For W3Mo (R-3m), we look for the biaxial strain in the (0001) plane at which the volume per atom comes to 15.886 Å³, within 0.030 Å³. Each run is a calculation with PBE in VASP. Calculations are available only at the following settings: -1, 0, +1 and +2 %.

A first run at 0 % yields 16.080 Å³. The value so far is too high. Since stretching a crystal usually gives it more volume, the next setting should lie on the side this indicates, so we try −1 %. It gives 15.903 Å³. This is within the tolerance of the target, so the search ends here.